# Which of the crystals that contain cadmium has the formation energy we are after?

We are looking for a crystal with a formation energy of -1.8211 eV/atom, within 0.0600 eV/atom, among 13 crystals that contain cadmium. The formation energy of each candidate is calculated with PBE in the unnamed code, one by one. Previous calculations provide a starting point: the mean nearest-neighbour distance of each candidate, shown here.

| candidate | mean nearest-neighbour distance (Å) |
|---|---|
| CdSiO3 (Pmn2_1) | 1.7142 |
| ZnCd3Se3S (Pm) | 2.5307 |
| ZnCdCu2F8 (I422) | 1.9856 |
| SrCaCd4Sb4 (C2/m) | 2.9874 |
| CdSnTeSe (P3m1) | 2.8102 |
| MgZn3Cd2O6 (C2) | 2.0321 |
| Ga3InCd2O8 (R-3m) | 2.0698 |
| VCrCd2Pt2 (Cm) | 2.6614 |
| Cd4SeS3 (P3m1) | 2.5794 |
| Mg4Cd3O7 (C2/m) | 2.1367 |
| MgCdSn2PbS5 (Amm2) | 2.6628 |
| CdHgS2 (P4/mmm) | 2.7642 |
| Zn4Cd4Te7S (Cm) | 2.6576 |

Past results for crystals that contain cadmium point the way, since a larger mean nearest-neighbour distance in these crystals has mostly come with a higher formation energy. The first candidate is SrCaCd4Sb4, with a formation energy of -0.4888 eV/atom. The result is above the target, so we turn to a crystal with a smaller mean nearest-neighbour distance, namely Ga3InCd2O8 (2.0698 Å), which gives -1.5617 eV/atom. A linear estimate from the last two results points to a mean nearest-neighbour distance near 1.8479 Å. Of those still untested, CdSiO3 is closest at 1.7142 Å, and it comes out at -1.8630 eV/atom. This crystal fits the target of -1.8211 eV/atom, and the search ends here.